The aim of this numerical experiment is to find, among 10 crystals that contain antimony, one whose effective hole mass is 2.53 mₑ within 0.10 mₑ. The effective hole mass is calculated with vdW-DF-C09 in SIESTA, one candidate at a time. The following table lists the minimum direct gap of each candidate, as known from earlier calculations.

| candidate | minimum direct gap (eV) |
|---|---|
| ScSb3Te5Se (Pm) | 0.5 |
| InSi2SbO8 (I-4m2) | 0.6 |
| ScGe2SbTe5 (P3m1) | 0.4 |
| Na2NbSbO6 (R-3) | 2.4 |
| LiSbSeO (R3m) | 2.0 |
| Li2SbPO6 (R-3) | 2.1 |
| TaSbO5 (Pm) | 1.4 |
| InSb3S6 (R3m) | 0.3 |
| InBSbP (R3m) | 0.7 |
| Ga6SbAsP4 (C222) | 0.7 |

The choice of candidate follows a trend seen in earlier results for crystals that contain antimony: where the minimum direct gap is larger, the effective hole mass is mostly larger as well.

We begin with TaSbO5, and the calculation gives 1.87 mₑ.

Since the result lies below the target, we turn to a crystal with a larger minimum direct gap, namely LiSbSeO at 2.0 eV. It gives 0.63 mₑ.

Against the expectation, the value for LiSbSeO lies further from the target, which shows that the minimum direct gap does not determine the outcome by itself. We proceed with the search. To raise the value toward the target, a crystal with a larger minimum direct gap is chosen next: Na2NbSbO6, at 2.4 eV, which gives 3.32 mₑ.

By a straight line through the last two results, the target lies near a minimum direct gap of 2.3 eV. Li2SbPO6 comes closest among the rest (2.1 eV) and gives 2.50 mₑ.

That agrees with the target of 2.53 mₑ closely enough, so this is the crystal in question, and the search stops.